At what share of Rh replaced by Co does Rh (fcc) reach a net spin moment per atom of 1.720 μB, to within 0.040 μB? Calculations with r2SCAN in VASP can settle this. For this one, runs can be done at 25, 50, 75 and 100 % and nowhere in between.

The run at 100 % is the starting point, and it yields 1.820 μB. Too high on the first try, and that try was already at one end of the range. So the remaining candidates all lie on one side, and the next run uses 50 %, giving 1.535 μB. Drawing a straight line through the last two points puts the target near 82 %. The closest setting I can use is 75 %, and it gives 1.710 μB. That is within the tolerance, so the search stops here.

To keep things easy to follow, all runs are collected below in the order they were done.

\begin{tabular}{lr}
\hline
share replaced (\%) & net moment per atom (μB) \\
\hline
100 & 1.820 \\
50 & 1.535 \\
75 & 1.710 \\
\hline
\end{tabular}